### Identification of a crystal of prescribed volume per atom among crystals that contain tellurium

Calculations with r2SCAN in VASP 6.6.1 were performed for one candidate at a time, in order to identify among 16 crystals that contain tellurium one whose volume per atom is 35.27 Å³, within 0.70 Å³.

For all candidates, the mean atomic mass is known in advance, as listed below.

```
candidate           mean atomic mass (u)
NbAg3Te3S (R3m)                    103.9
HgPbTeSe (P3m1)                    153.6
Cu3SbTe4 (I-42m)                   102.8
InTe (Pnnm)                        121.2
CoPd3Te2Se2 (P3m1)                  98.9
Be4TeO7 (F-43m)                     23.0
Cu4GeSnTe6 (Cm)                    100.9
Pb3TeSe2 (P2/m)                    151.2
Zn5TeS4 (I-4m2)                     58.3
In2TeSe (Fmmm)                     109.1
KBiTe2 (R-3m)                      125.8
ScGeBiTe4 (I-4m2)                  119.6
GaAgTe2 (Ima2)                     108.2
GeSnSb2TeSe4 (Cm)                   97.6
Cs4TeS (R-3m)                      115.2
HgCdTe2 (R3m)                      142.1
```

The selection was guided by earlier results for crystals that contain tellurium, in which a higher mean atomic mass is mostly accompanied by a larger volume per atom.

The first candidate is InTe, whose volume per atom was calculated as 30.11 Å³. This result is too low, so a candidate with a higher mean atomic mass was taken next: HgCdTe2, with a mean atomic mass of 142.1 u. It gave 35.41 Å³. The target is met by HgCdTe2, at 35.41 Å³.